Search over 9 crystals of space group P3m1 that contain nitrogen. Target Fermi velocity: 2.1 ×10⁵ m/s within 0.1 ×10⁵ m/s. Each candidate is a separate rev-vdW-DF2 calculation in CP2K 2026.2. For each candidate, the volume per atom is already known from earlier calculations. The values are:

| candidate | volume per atom (Å³) |
|---|---|
| HfTaCN | 11.3 |
| TiMoCN | 10.3 |
| ZrMoCN | 11.7 |
| HfNbCN | 11.4 |
| HfVCN | 10.3 |
| HfWCN | 10.9 |
| TaNF | 13.4 |
| B2SbN | 12.4 |
| NbBrN | 17.9 |

Known trend for crystals of space group P3m1 that contain nitrogen: as volume per atom rises, Fermi velocity mostly falls. The choice of candidates follows this.

Candidate 1 is B2SbN. The calculated Fermi velocity is 4.0 ×10⁵ m/s. That is too high. Next comes a crystal with a larger volume per atom: NbBrN, at 17.9 Å³. It gives 2.0 ×10⁵ m/s. This is the crystal that was looked for. The search ends here.